Change in volume per atom screening across point defects in crystals that contain sulfur

Question: which of 11 point defects in crystals that contain sulfur has a change in volume per atom of -0.405 %, within 0.100 %? The change in volume per atom is calculated with PBE+D3(BJ) in VASP 6.6.1, one candidate at a time.

Table: distance to the site's neighbours of the candidates, from earlier calculations.

```
candidate  crystal structure                                                               defect  mean distance to neighbours (Å)
Al4TeSeS2               P3m1                                           Cl-doped, cell of 32 atoms                            2.628
NbMoSe2S2               P3m1  I-doped, −0.8% biaxial strain in the (0001) plane, cell of 24 atoms                            2.729
TiS3                  P2_1/m                   8.33% Cl, +0.75% biaxial strain in the (001) plane                            2.528
ZrSnSe2S2               P2/m                        25% Cl, +3% biaxial strain in the (100) plane                            2.785
GaInSeS                 P3m1                                                             12.5% Sb                            2.609
WS2                 P6_3/mmc                                                             6.25% As                            2.533
WMo3S8                 P-6m2                                                             4.17% Br                            2.631
W4Se3S5                 P3m1                                           Cl-doped, cell of 36 atoms                            2.539
ReMo3S8                 Pmm2                                           Ta-doped, cell of 24 atoms                            2.434
PtSeS                   P3m1                                           Al-doped, cell of 24 atoms                            2.522
Pt2Te2SeS                 Pm                                                             12.5% As                            2.553
```

Among point defects in crystals that contain sulfur, a larger distance to the site's neighbours mostly goes with a larger change in volume per atom, according to earlier results. The choice of the next candidate follows this trend.

1. Starting with Cl-doped W4Se3S5 gives 0.111 %.
2. The result is too high. Al-doped PtSeS, with a smaller distance to the site's neighbours of 2.522 Å, follows and gives -1.438 %.
3. Below target, so the next choice is WS2 with 6.25% As, with a larger distance to the site's neighbours of 2.533 Å. It yields -0.067 %.
4. Too high. Moving to a smaller distance to the site's neighbours, TiS3 with 8.33% Cl (2.528 Å) is calculated next and gives -0.506 %.

The closest result was that of TiS3 with 8.33% Cl, -0.506 %. By the computed values and the search rule, the wanted distance to the site's neighbours lies between 2.528 Å and 2.533 Å. The list of untried candidates contains none in this range, and the search ends here without a match.